Selecting one of the single layers by its net spin moment per atom

This section describes how I searched 10 single layers for a net spin moment per atom of 0.455 μB (within 0.020 μB), computing the net spin moment per atom for each candidate in turn with LDA in VASP. The structures used here are those obtained from an earlier relaxation with PBEsol.

Earlier calculations provide the density of states near the Fermi level for each candidate, as listed in the following table.

```
candidate  DOS within 0.2 eV of the Fermi level (states/eV per atom)
Hf2MoSnS8                                                      0.485
FeBiSbTe4                                                      1.022
FeRhO4                                                         0.905
FeCuO4                                                         0.448
YVS6                                                           0.379
NiO                                                            0.962
Hf2VSnS8                                                       0.370
FeCoO4                                                         0.683
FeNiO4                                                         0.392
V3Se4S2                                                        0.719
```

For single layers, earlier calculations show that the net spin moment per atom mostly rises with the density of states near the Fermi level: a higher density of states near the Fermi level usually comes with a larger net spin moment per atom. This guided my choice.

For the first candidate, Hf2VSnS8, the calculation gives 0.080 μB. Since the result falls short of the target, the next candidate has a higher density of states near the Fermi level. I took FeRhO4 (0.905 states/eV per atom) and obtained 0.328 μB. The value is below the target. Moving to a higher density of states near the Fermi level, I calculated FeBiSbTe4, whose density of states near the Fermi level is 1.022 states/eV per atom, and found 0.506 μB. A linear estimate from the last two points gives a density of states near the Fermi level of about 0.988 states/eV per atom, so I chose NiO, whose density of states near the Fermi level of 0.962 states/eV per atom is the nearest among the remaining candidates. This gives 0.459 μB. The search therefore ends here, with this crystal as the one sought.